## Finding a crystal with a given band gap among crystals of space group Cm that contain sulfur

The question is which of 10 crystals of space group Cm that contain sulfur has a band gap of 0.56 eV. A tolerance of 0.06 eV is allowed. Each candidate is calculated one at a time with PBE+D3 in GPAW. The structures used here come from a relaxation with PBEsol. For every candidate, the mean atomic mass is already known. It is listed below.

```
candidate      mean atomic mass (u)
Cd4TeS3                          84
Zn4Be2Se3S3                      51
Cd4Te3S                         108
Hg4TeSeS2                       134
Cd3TeSeS                         96
Cd3Hg2Te4S                      128
Zn4Be2TeSe3S2                    59
Cd2TeS                           96
Zn4Be2Te2Se3S                    67
AlGa2InS6                        47
```

Earlier results for crystals of space group Cm that contain sulfur show a pattern. Those with a higher mean atomic mass mostly have a smaller band gap. This guides the choice. We start with Zn4Be2Se3S3. The result is 2.26 eV. Too high. The next candidate needs a higher mean atomic mass. We take Cd3Hg2Te4S, at 128 u. The result is 0.00 eV. A straight line through the last two results puts the target at a mean atomic mass of about 109 u. Among those left, Cd4Te3S comes nearest, at 108 u. It gives 0.47 eV. The value is too low. We choose Cd3TeSeS, whose mean atomic mass is lower, at 96 u. It returns 0.54 eV. This crystal fits. The search is complete after four runs.